Target elastic constant C13 in crystals that contain silver

The aim is to find which of 12 crystals that contain silver has an elastic constant C13 of 16.53 GPa, within 4.00 GPa. The elastic constant C13 is calculated for one candidate at a time with SevenNet-0 in SevenNet 0.13.0. The following values of the formation energy come from earlier calculations on the candidates.

| candidate | structure | formation energy (eV/atom) |
|---|---|---|
| LiAgS | I4/mmm | -0.6869 |
| Ag3Br2F | P-3m1 | -0.6037 |
| PrAl2Ag2 | P4/nmm | -0.3547 |
| Zr6Ga2Ag | P-62m | -0.2428 |
| ZnNiAg | P-62m | 0.0233 |
| LiAgO | P4/mmm | -0.9361 |
| CuAgHgSnTe4 | I-4 | -0.1885 |
| NiCu2Ag | P4/mmm | 0.1489 |
| AgHF2 | R-3m | -1.2998 |
| Ca3Ag3As2P | P-62m | -0.7650 |
| Al3CuAg | P3m1 | -0.0869 |
| ZnAg2GeS4 | I-42m | -0.3688 |

The choice is guided by earlier results for crystals that contain silver: a higher elastic constant C13 is mostly found where the formation energy is higher.

Ca3Ag3As2P is calculated first and gives 43.45 GPa. The value exceeds the target, so the search moves to a lower formation energy. LiAgO, at -0.9361 eV/atom, gives 19.22 GPa. The value falls inside the tolerance. This is the crystal the search was for.